I was looking for one among 8 sheets that contain phosphorus with an electron affinity of 4.130 eV, to within 0.030 eV. Each candidate was calculated in turn in the unnamed plane-wave code using rVV10.

The mean nearest-neighbour distance of each candidate was already known from earlier calculations:

| candidate | form | mean nearest-neighbour distance (Å) |
|---|---|---|
| AlB3P4 | 2 layers | 1.9377 |
| GaAsP2Se6 | single layer | 2.3841 |
| MnPS3 | single layer | 2.1728 |
| SiP | 2 layers | 2.2913 |
| MgPSe3 | 3 layers | 2.3450 |
| Ge3As2P | single layer | 2.4391 |
| AgBP2S6 | 3 layers | 2.0584 |
| BP | 4 layers | 1.8582 |

For sheets that contain phosphorus, a larger mean nearest-neighbour distance had mostly gone with a smaller electron affinity in earlier results. I chose candidates with that in mind. The search began with AlB3P4, for which I got 4.978 eV. That was too high, so I took a crystal with a larger mean nearest-neighbour distance next: MgPSe3, with a mean nearest-neighbour distance of 2.3450 Å. It gave 4.156 eV. That was within the tolerance of the target, so this crystal was the one I was looking for.